**Search among crystals that contain sulfur for a given band gap**

Of 10 crystals that contain sulfur, the one whose band gap equals 1.002 eV to within 0.080 eV is to be identified. Calculations are done singly, with vdW-DF-cx using Quantum ESPRESSO 7.5.

Earlier calculations provide the mean nearest-neighbour distance for every candidate, as given in the following table.

```
candidate	structure	mean nearest-neighbour distance (Å)
ZnSO4	F-43m	1.55
ZnS	P6_3mc	2.32
CdS	P6_3mc	2.53
NbNiS4	P-6m2	2.36
GaS	rock salt	2.60
GaS	R-3m	2.34
TiMo3S8	P-6m2	2.40
WS2	P6_3/mmc	2.41
CuBiSCl2	Cmcm	2.55
Al2SeS	R3m	2.39
```

In earlier work on crystals that contain sulfur, crystals with a larger mean nearest-neighbour distance have mostly shown a smaller band gap. The next candidate is chosen with this in mind. Starting with Al2SeS, the result was 1.294 eV. The value lies above the target. The next calculation was for WS2, which has a larger mean nearest-neighbour distance (2.41 Å), and the result was 0.951 eV. The result matches the target of 1.002 eV, so this is the crystal that was looked for. The search took two runs.